Calculations with PBEsol in VASP 6.6.1 locate the biaxial strain in the (001) plane that brings the mean nearest-neighbour distance of CoNiPd2Ge4 (Pm) to 2.378 Å, within 0.001 Å. Values exist only at -1.5, -1, -0.5 and 0 %, with no intermediate settings.

Run one, at 0 %, gives 2.381 Å. With the current value too high, the search moves to -1 %, because stretching a crystal usually moves its atoms apart. This setting gives 2.375 Å. A straight line through the last two runs reaches the target at about -0.50 %, and the nearest available setting, -0.5 %, gives 2.378 Å. The target of 2.378 Å is thus met within the tolerance.